The question considered is which shear strain between [110] and [001] brings the mean nearest-neighbour distance of Pd (fcc) to 2.732 Å, with a tolerance of 0.002 Å. It is answered by r2SCAN calculations in the unnamed code. Results exist for the settings 0, +1.12, +2.25 and +3.38 % only. Intermediate settings were not computed.

A first calculation at 0 % gives 2.764 Å. A value that is too high at the outermost setting leaves only one direction open. This was the outcome of the first run, and the search continued with +1.12 %, which gave 2.753 Å. From the last two points, a linear estimate puts the target at roughly +3.3 %. The nearest setting is +3.38 %, where the result is 2.731 Å. This value lies within the tolerance of the target, and the search stops after three runs.